Among 12 crystals of space group P4/mmm, one is wanted with a transverse speed of sound of 2.05 km/s, give or take 0.08 km/s. The transverse speed of sound comes from PBEsol calculations in GPAW, run for one candidate at a time.

The table below lists the volume per atom of each candidate, taken from earlier calculations.

\begin{tabular}{lr}
\hline
candidate & volume per atom (Å³) \\
\hline
NiIr & 12.285 \\
PtWMo2 & 15.193 \\
HfTeF2 & 23.373 \\
TiAl5Ir & 16.096 \\
KLaSn2O6 & 13.316 \\
Ca2TeSe & 28.365 \\
ZrHfSiGe & 19.240 \\
Pb4Te3Se & 32.053 \\
ZrHfN2 & 11.584 \\
HfTaC2 & 11.559 \\
NbCo2Rh & 12.538 \\
HfTiC2 & 11.226 \\
\hline
\end{tabular}

In earlier results for crystals of space group P4/mmm, the ones with a larger volume per atom mostly had a lower transverse speed of sound. This serves as a guide for the search. The first crystal calculated is TiAl5Ir. Its transverse speed of sound is 3.51 km/s. Too high. Moving to a larger volume per atom, the next choice is Ca2TeSe (28.365 Å³), which yields 2.64 km/s. That is above the target. Next comes Pb4Te3Se, with a larger volume per atom of 32.053 Å³, and it gives 1.83 km/s. Here the search comes to an end. Going by the rule that guided it and the results in hand, the crystal being sought would have a volume per atom between 28.365 Å³ and 32.053 Å³. None of the candidates still untried falls there. For reference, the closest result was 1.83 km/s, obtained for Pb4Te3Se.